**Setting the volume per atom of Mg2ZnO3 (C2/m) by varying the share of Mg replaced by Cd**

For Mg2ZnO3 (C2/m), we look for the share of Mg replaced by Cd that brings the volume per atom to 9.867 Å³, within 0.100 Å³. The runs are done with MACE-MPA-0 in MACE. Runs can only be done at 0, 25, 50, 75 and 100 %. Nothing in between is available.

The search begins at 25 %, with a result of 10.562 Å³. With the value too high and no trend from one run, the next calculation at 0 % gives 9.818 Å³. The target of 9.867 Å³ is met within the tolerance, and the search finishes after two runs.